This brief searches 10 sulfur vacancies in crystals that contain sulfur for one whose defect formation energy is 3.63 eV, to within 0.07 eV. Each candidate is calculated in turn with rev-vdW-DF2, using CP2K.

Below, the maximum shift of a host atom of each candidate is given as found in earlier calculations.

```
candidate,crystal structure,defect,max. shift of a host atom (Å)
ReMo3S8,Pmm2,"S vacancy (site 3 of 4), cell of 23 atoms",0.04
Ge2TeS,R3m,"S vacancy, cell of 27 atoms",0.08
TaMoSe2S2,P-6m2,"S vacancy, cell of 23 atoms",0.41
TaS2,P6_3/mmc,"S vacancy, cell of 23 atoms",0.43
W3Se2S4,P3m1,"S vacancy (site 1 of 4), cell of 35 atoms",0.07
TaWS4,P-6m2,"S vacancy (next to 3 Ta), cell of 23 atoms",0.32
HfNbS4,P-3m1,"S vacancy (next to 3 Hf), cell of 23 atoms",0.03
WS2,P6_3/mmc,"S vacancy, cell of 23 atoms",0.05
Hf5SeS9,P3m1,"S vacancy (site 8 of 9), cell of 44 atoms",0.31
W3MoS8,Pmm2,"S vacancy (site 1 of 4), cell of 23 atoms",0.05
```

Earlier results indicate that, for sulfur vacancies in crystals that contain sulfur, the defect formation energy is mostly lower where the maximum shift of a host atom is larger. The choice of candidates follows this pattern.

The first candidate is the S vacancy in Ge2TeS, and its defect formation energy comes out as 2.54 eV. Since the value is too low, we turn to the S vacancy in HfNbS4, with a smaller maximum shift of a host atom of 0.03 Å. The result is 4.17 eV. Too high. A larger maximum shift of a host atom should help, so the S vacancy in W3Se2S4 (0.07 Å) comes next and yields 3.63 eV. With this result, the search has found its crystal after three runs.